Target lattice parameter c for ReMoS4 (P-6m2): scan of pressure

Which pressure gives ReMoS4 (P-6m2) a lattice parameter c of 12.152 Å within 0.020 Å? Runs with rev-vdW-DF2 in VASP answer this. The available settings are limited to 0, 1, 2 and 3 GPa.

First run at 1 GPa gives 12.024 Å. Current value: too low. Because pressure usually shortens the lattice parameters, the search moves to 0 GPa and obtains 12.147 Å. That matches 12.152 Å within tolerance, and the search stops here, after two runs.